Which of these 14 crystals of space group C2/m has a density of 6.871 g/cm³, within 0.200 g/cm³? We calculate the density one candidate at a time, using PET-OMAD-S+D3(BJ) in UPET.

The mean atomic mass of each candidate is already known:

| candidate | mean atomic mass (u) |
|---|---|
| Y2Sc3AlN6 | 35.31 |
| Y2Sc3InN6 | 42.63 |
| WMoS4 | 68.01 |
| K2IBr | 71.25 |
| Bi4Te3S3 | 131.49 |
| Sc5AlN6 | 27.98 |
| Y5InN6 | 53.62 |
| Sc4AlInN6 | 33.81 |
| WSeS | 98.29 |
| TaAlO4 | 45.32 |
| AlCl3 | 33.33 |
| C11F7 | 14.73 |
| Y2Sc3GaN6 | 38.87 |
| Sr2MgB2S6 | 37.59 |

Guide for the choice: among crystals of space group C2/m, a higher mean atomic mass has mostly come with a higher density in earlier results.

1. Start: Y2Sc3InN6, with a density of 5.837 g/cm³.
2. Too low. We choose Y5InN6, with a higher mean atomic mass of 53.62 u. It gives 6.503 g/cm³.
3. Linear estimate from the last two results: mean atomic mass near 59.69 u. Closest remaining candidate: WMoS4, at 68.01 u. Result: 6.885 g/cm³.

That matches the target of 6.871 g/cm³. This is the crystal sought.